This search goes through 8 crystals that contain antimony to find a Young's modulus of 230 GPa within 3 GPa. The calculations use PBEsol in the unnamed plane-wave code, one candidate at a time. Previous calculations give the mean nearest-neighbour distance of all candidates. They are shown in the following table.

```
candidate     structure  mean nearest-neighbour distance (Å)
AlB2Sb3          C222_1                                2.344
GaBSb2             P3m1                                2.395
Ca6Ag6SbAsP4        P-6                                2.756
In7Sb6As            R3m                                2.780
Ba2ScSbO6        P4/mmm                                2.164
K2TiSb2S6           P-3                                2.607
Ga3Sb2P            Imm2                                2.456
LiMgSb           P4/nmm                                2.808
```

The choice of candidates is guided by earlier results for crystals that contain antimony. In these, the Young's modulus is mostly lower when the mean nearest-neighbour distance is larger.

For Ga3Sb2P, the first candidate, the Young's modulus is 91 GPa.

Since the value is too low, Ba2ScSbO6 is taken next for its smaller mean nearest-neighbour distance of 2.164 Å. The result is 232 GPa.

This crystal is the one that was sought. Its value matches the target of 230 GPa within the tolerance.